## Matching a desired maximum zone-centre phonon frequency without LO shift within crystals of space group R-3m

This search goes through 14 crystals of space group R-3m to find a maximum zone-centre phonon frequency without LO shift of 327.0 cm⁻¹ within 10.0 cm⁻¹. The calculations use SevenNet-l3i5 in SevenNet 0.13.0, one candidate at a time.

We list the bulk modulus of the candidates in the table below. The values are taken from earlier calculations.

| candidate | bulk modulus (GPa) |
|---|---|
| MgGa3Ni4 | 137.13 |
| SrSnF4 | 67.70 |
| TiMo2B6 | 288.43 |
| LiAlTe2 | 36.38 |
| Mn2Ni4AuSi | 148.65 |
| Rh3Si2Se2 | 119.16 |
| InCu3O2 | 53.20 |
| Sc3AlCu2O8 | 127.59 |
| SrHfP2 | 82.24 |
| FePdSi4 | 138.28 |
| KBiO2 | 61.41 |
| Cu3Ag2 | 114.70 |
| Y4AlN5 | 166.88 |
| Cs2Pb3Bi | 24.41 |

Earlier results are available for crystals of space group R-3m. They show that the maximum zone-centre phonon frequency without LO shift mostly rises with the bulk modulus, so a higher bulk modulus points to a higher maximum zone-centre phonon frequency without LO shift. This guides the selection. Candidate 1 is TiMo2B6. Its maximum zone-centre phonon frequency without LO shift is 822.2 cm⁻¹. Since the value is too high, Cu3Ag2 is taken next for its lower bulk modulus of 114.70 GPa. The result is 247.0 cm⁻¹. A linear estimate from the last two results places the target near a bulk modulus of 138.86 GPa. The closest remaining candidate is FePdSi4, at 138.28 GPa, which gives 408.0 cm⁻¹. A straight line through the last two results puts the target at a bulk modulus of about 126.42 GPa. Of the remaining candidates, Sc3AlCu2O8 comes nearest, with 127.59 GPa. It gives 589.5 cm⁻¹. Contrary to the expected trend, Sc3AlCu2O8 lies further from the target. The bulk modulus alone does not decide the outcome. Since the value is too high, Rh3Si2Se2 is taken next for its lower bulk modulus of 119.16 GPa. The result is 330.9 cm⁻¹. This crystal meets the target within the tolerance. The search is complete.